### Crystals that contain nitrogen: selection by effective hole mass

Candidates are drawn from 12 crystals that contain nitrogen, and for each in turn the effective hole mass is calculated with r2SCAN+D4 in the unnamed code. The aim is a value of 0.7 mₑ, within 0.1 mₑ.

Values of the minimum direct gap from earlier calculations are given for each candidate in the table below.

```
candidate	structure	minimum direct gap (eV)
B2PN	Pmn2_1	0.943
GaBAsN	P-6m2	0.299
LiH2N	I-4	4.143
AlGa4InN6	R3	2.203
SiBPN4	R3	5.237
SeC2S2N2	Pnma	2.610
H3Se2C4NO	P-1	0.895
B2PN	P-6m2	0.562
Zn2GaNO2	Cmc2_1	1.604
HgH4C3Br2N	P-1	2.951
H4CSN2	P2_1/c	4.780
AlN	wurtzite	4.950
```

Among crystals that contain nitrogen, a larger minimum direct gap has mostly gone with a larger effective hole mass in earlier results, and the choice is guided by this. The first calculation, for H4CSN2, yields 3.5 mₑ. The value lies above the target, so H3Se2C4NO, whose minimum direct gap of 0.895 eV is smaller, is calculated next, giving 0.5 mₑ. Drawing a straight line through the two latest results gives a minimum direct gap of roughly 1.154 eV. B2PN (Pmn2_1), with 0.943 eV, is nearest among those remaining and returns 0.3 mₑ. With B2PN (Pmn2_1), the search moves away from the target despite the rule of thumb, indicating that more than the minimum direct gap matters. With the result below the target, Zn2GaNO2 follows, having a minimum direct gap of 1.604 eV, which is larger. Its result is 0.7 mₑ. As the value meets the target of 0.7 mₑ within the tolerance, the search ends with this crystal.